We want the strain along [010] under uniaxial stress at which the effective hole mass of In2S3 (Cc) reaches 1.010 mₑ, within 0.020 mₑ. r2SCAN calculations in VASP 6.6.1 answer this. We can run the calculation only at -4.5, -3, -1.5 and 0 %.

The search starts at 0 %, with a result of 0.810 mₑ. With the first run placed at the extreme end of the range and its result too low, the search could only move in one direction. −3 % was therefore tried next, giving 1.062 mₑ. The target lies between the results at −3 % and 0 %. So we try −1.5 %, between the two. It gives 1.005 mₑ. The result is within the tolerance, so no further run is needed. We interpolate between the runs. Exactly 1.010 mₑ comes at about −1.63 %.

The table below gives the runs in the sequence they were made.

| strain (%) | hole mass (mₑ) |
|---|---|
| 0 | 0.810 |
| −3 | 1.062 |
| −1.5 | 1.005 |